# Finding the pressure that gives Li4GeCO6 (C2) a chosen band gap

At which pressure does the band gap of Li4GeCO6 (C2) reach 5.031 eV? We allow a tolerance of 0.008 eV and find the answer with r2SCAN calculations in VASP 6.6.1. The settings available to us are limited to 0, 8, 12 and 16 GPa, so the search has to stay within these values.

The search starts at 12 GPa, where the result is 5.082 eV. So far the value is too high. To learn which way to move, we need a second point, and we take it at 0 GPa. The result is 4.947 eV. If we draw a straight line through the last two results, it meets the target at roughly 7.5 GPa. We take the closest available setting, 8 GPa, and get 5.035 eV. Because this is within the tolerance, the search is finished after three runs.